# Finding the biaxial strain in the plane normal to [001] at which MoS2 (2H-MoS2 type) reaches a given shortest interatomic distance

Our task is to locate the biaxial strain in the plane normal to [001] that brings the shortest interatomic distance of MoS2 (2H-MoS2 type) to 2.402 Å, within 0.001 Å, by means of PBE+D3(BJ) calculations in the unnamed code. Only the settings -1.01, -0.77, -0.24, 0 and +0.52 % may be used for runs. Intermediate values are not accessible.

The calculation at 0 %, our starting point, gives 2.400 Å.
As the value found so far is too low and stretching a crystal usually moves its atoms apart, the search continues with +0.52 %. The result at this setting is 2.403 Å.
This value is close enough to 2.402 Å, and the search is complete after two runs.
An interpolation between the runs places the exact value 2.402 Å at roughly +0.347 %.